The task is to find, among 10 crystals that contain carbon, one whose maximum zone-centre phonon frequency without LO shift is 934.39 cm⁻¹, within 20.00 cm⁻¹. I calculate candidates one by one with HSE06 in the unnamed plane-wave code.

The mean atomic mass is known for all candidates, as listed below.

```
candidate     structure  mean atomic mass (u)
Sn2C       antifluorite                  83.1
Ti4C3N            Pm-3m                  30.2
SiC              P6_3mc                  20.0
Mg2C       antifluorite                  20.2
TiSiC2            P-4m2                  25.0
Al4C3              R-3m                  20.6
ZrSiC2            P-4m2                  35.8
Ca2C       antifluorite                  30.7
HfSiC2            P-4m2                  57.6
Cu2C       antifluorite                  46.4
```

I let earlier results for crystals that contain carbon guide the choice. In those, the maximum zone-centre phonon frequency without LO shift is mostly lower where the mean atomic mass is higher. The first candidate is Ca2C, with a maximum zone-centre phonon frequency without LO shift of 269.79 cm⁻¹. The value is too low. Next is SiC, with a lower mean atomic mass of 20.0 u, and it gives 942.66 cm⁻¹. It falls within the tolerance, so this crystal is the one, found after two runs.